# A target maximum zone-centre phonon frequency without LO shift among crystals that contain strontium

We want a crystal with a maximum zone-centre phonon frequency without LO shift of 348 cm⁻¹, to within 20 cm⁻¹, from a list of 13 crystals that contain strontium. The calculations, with PBE in Quantum ESPRESSO, go one candidate at a time.

The starting point is the mean nearest-neighbour distance of each candidate, which earlier calculations have already supplied:

\begin{tabular}{lr}
\hline
candidate & mean nearest-neighbour distance (Å) \\
\hline
Sr4Sb2O (I4/mmm) & 2.8681 \\
SrSe (rock salt) & 3.1449 \\
BaSr3F8 (Pm-3m) & 2.5674 \\
Sr2Li2Mg2O5 (P-3m1) & 2.2255 \\
SrTiO3 (P4mm) & 2.0710 \\
SrSi2 (I4/mmm) & 2.5039 \\
Sr2TiPbO6 (Fm-3m) & 2.1658 \\
BaSrO2 (P4/mmm) & 2.7061 \\
SrSnO3 (cubic perovskite) & 2.2266 \\
SrF2 (Pnma) & 2.4842 \\
SrC2 (I4/mmm) & 1.7654 \\
Sr2ZnWO6 (Fm-3m) & 2.1279 \\
SrMg2As2 (P-3m1) & 2.7997 \\
\hline
\end{tabular}

In earlier results for crystals that contain strontium, the mean nearest-neighbour distance and the maximum zone-centre phonon frequency without LO shift have mostly moved in opposite directions, so that a larger mean nearest-neighbour distance meant a lower maximum zone-centre phonon frequency without LO shift. The search follows this trend.

First in line is Sr2ZnWO6, with a result of 839 cm⁻¹.

To bring the value down toward the target, we take BaSr3F8, with a larger mean nearest-neighbour distance of 2.5674 Å. Its result is 344 cm⁻¹.

This result is within the tolerance, and so this crystal is the answer to the search.